**Screening crystals that contain sulfur by Fermi velocity**

The task is to find, among 12 crystals that contain sulfur, a crystal with a Fermi velocity of 4.269 ×10⁵ m/s, to within 0.200 ×10⁵ m/s. Each candidate is calculated separately with PBE in VASP. These calculations start from structures relaxed with PBEsol.

For guidance we use the mean atomic mass, which is known for all candidates:

```
candidate  structure  mean atomic mass (u)
KSnS2           R-3m                  55.5
TiS          WC type                  40.0
CuBiS2          Amm2                  84.2
Mn2SeS          P3m1                  55.2
NaS        CsCl type                  27.5
CdCuS2          P3m1                  60.0
CuPS2           Amm2                  39.7
Ta2CS           R-3m                 101.5
GaCuSeS         P3m1                  61.1
Hg2TeS        P4/mmm                 140.2
KVS2             R3m                  38.5
Hg2TeS          R-3m                 140.2
```

Among crystals that contain sulfur, a higher mean atomic mass has mostly gone with a higher Fermi velocity in earlier results. The search uses this to choose candidates. For Ta2CS, the first candidate, the calculation gives 5.675 ×10⁵ m/s. Since the value is above the target, the next choice is CuBiS2, whose mean atomic mass is lower at 84.2 u. The result is 4.368 ×10⁵ m/s. This crystal meets the target of 4.269 ×10⁵ m/s, and the search stops here.